Using PBEsol in VASP, we calculate the effective hole mass of 9 crystals of space group P-3m1 one by one until one reaches 0.926 mₑ within 0.060 mₑ. The table lists the band gap of each candidate as obtained in earlier calculations.

| candidate | band gap (eV) |
|---|---|
| CaBe2As2 | 0.6 |
| Mg3AsP | 1.0 |
| Pb3Te2S | 0.5 |
| Li2CuCl3 | 2.3 |
| Li6I3N | 2.0 |
| YScGa2O6 | 2.7 |
| Sr2TiGeO6 | 2.4 |
| Cs3CdPb2F9 | 3.6 |
| CaZn2As2 | 0.4 |

Earlier results for crystals of space group P-3m1 show that those with a larger band gap mostly have a larger effective hole mass. This guides the choice.

The first candidate is CaZn2As2, with an effective hole mass of 0.142 mₑ. Since the value is too low, we pick Li6I3N, whose band gap is larger at 2.0 eV. The result is 1.151 mₑ. This is too high, so next is a crystal with a smaller band gap: Mg3AsP, with 1.0 eV. It gives 0.233 mₑ. With all three runs done, the search has not reached its target of 0.926 mₑ. The band gap sought should fall between 1.0 eV and 2.0 eV, as the results and the search rule indicate, but the untried candidates all lie outside that range. The closest value, 1.151 mₑ, belongs to Li6I3N.